For CaF2 (fluorite), we seek the biaxial strain in the (110) plane that brings the strain normal to the plane to 1.23 %, allowing a deviation of 0.30 %. The values come from CP2K calculations with LDA. Calculations are available at -3, -1.5, +1.5 and +3 % and at no other settings.

The search opens with a run at +3 %, which gives −2.50 %. It is known that a crystal that is stretched in a plane usually gets thinner across it. Given a value that is too low, the search turns to −1.5 %, where the result is 1.33 %.

That is close enough to the target of 1.23 %, so no further run is needed. Exactly 1.23 % would, by interpolation, correspond to roughly −1.38 %.